Searching crystals of three elements for a target effective electron mass

The goal is to find, among 11 crystals of three elements, one with an effective electron mass of 0.09 mₑ ± 0.02 mₑ. Each candidate is calculated with PBE+D3 in CP2K.

Previous calculations provide the minimum direct gap of every candidate, as listed below.

| candidate | structure | minimum direct gap (eV) |
|---|---|---|
| ZnSn3O4 | Pmm2 | 1.80 |
| GeSn3O8 | P2/m | 1.67 |
| Zn4Te3Se | P-4m2 | 1.03 |
| MgGa2N2 | R-3m | 1.49 |
| SiGeO4 | Cmmm | 2.53 |
| CaMg2Sb2 | P-3m1 | 1.24 |
| Si7SnC8 | P3m1 | 2.63 |
| ZnSn3O4 | Amm2 | 2.01 |
| As4S3O3 | C2 | 2.38 |
| Zn2CdTe3 | P3m1 | 0.79 |
| Na2HgO2 | I4/mmm | 1.82 |

Among crystals of three elements, a larger minimum direct gap has mostly gone with a larger effective electron mass in earlier results. The search uses this to pick candidates. For SiGeO4, the first candidate, the calculated effective electron mass is 0.31 mₑ. Since the value is too high, we choose ZnSn3O4 (Pmm2), whose minimum direct gap is smaller at 1.80 eV. The result is 0.53 mₑ. For ZnSn3O4 (Pmm2), the result moved the wrong way. The minimum direct gap is evidently not the only factor. Since the value is too high, we choose Zn4Te3Se, whose minimum direct gap is smaller at 1.03 eV. The result is 0.08 mₑ. It is the crystal that was looked for, found after three runs.